The question is which of 9 films with (100) faces that contain oxygen has an ionisation energy of 8.213 eV, to within 0.200 eV. We answer it with LDA calculations in VASP 6.6.1, one candidate at a time. For each candidate, the mean nearest-neighbour distance is known from earlier calculations and appears in the table below.

| candidate | crystal structure | film | mean nearest-neighbour distance (Å) |
|---|---|---|---|
| Mg2ZnO3(100) | P2_1/m | 5.1 Å | 1.87 |
| Ba2Cu2O3(100) | – | 13 Å, Ba at the surface | 1.96 |
| Au4S3O3(100) | C2 | 17.1 Å | 2.09 |
| CO2(100) | P4_12_12 | 6.0 Å | 1.29 |
| SnSiO4(100) | P-42_1m | 4.4 Å | 1.69 |
| TiO2(100) | Pbcn | 6.8 Å | 1.83 |
| Mg3Zn2O5(100) | C2/m | 17.1 Å | 2.02 |
| HfSnO4(100) | Cmmm | 13.4 Å | 2.01 |
| ZrO2(100) | Pca2_1 | 5.2 Å | 2.00 |

Earlier results for films with (100) faces that contain oxygen show that those with a larger mean nearest-neighbour distance mostly have a lower ionisation energy, and this trend guides the choice among the candidates. Starting with Mg3Zn2O5(100), we find an ionisation energy of 4.314 eV. Since the result is too low, the next candidate has a smaller mean nearest-neighbour distance. For SnSiO4(100) (1.69 Å), we obtain 8.255 eV. The result identifies this crystal as the one sought.